Which of 11 tin-doped crystals has a substitution energy of 1.139 eV, within 0.200 eV? Candidates are calculated one after another with PBEsol in the unnamed plane-wave code. From earlier calculations, the change in volume per atom of every candidate is already known:

| candidate | crystal structure | defect | change in volume (%) |
|---|---|---|---|
| NiSb | NiAs type | Sn-doped, cell of 32 atoms | −0.16 |
| TiSiGe | F222 | Sn-doped, cell of 36 atoms | 1.93 |
| SiO2 | P3_221 | Sn-doped, cell of 27 atoms | 3.94 |
| InTe | rock salt | Sn-doped, cell of 32 atoms | 0.42 |
| Ga5AsP4 | Cm | Sn-doped, cell of 30 atoms | 1.99 |
| Ta2NbWMo2 | Cmm2 | Sn-doped, cell of 24 atoms | 0.84 |
| AlInB2P4 | Amm2 | Sn-doped, cell of 32 atoms | 1.43 |
| BaIn9Ir2 | P6/mmm | Sn-doped, cell of 24 atoms | 0.57 |
| NbAl3 | I4/mmm | Sn-doped, cell of 36 atoms | 1.28 |
| Cu3PSe4 | I-42m | Sn-doped, cell of 40 atoms | 1.73 |
| La2TiBiO6 | R3 | Sn-doped, cell of 40 atoms | 1.26 |

For tin-doped crystals, earlier results show that the substitution energy is mostly higher where the change in volume per atom is larger. This rule guides which candidate comes next.

The search opens with Sn-doped Ta2NbWMo2, whose substitution energy comes out as 0.806 eV.

Since the result falls short of the target, Sn-doped NbAl3 follows, its change in volume per atom being larger at 1.28 %. The result is 1.183 eV.

With this result, the crystal sought has been found, and the search stops after two runs.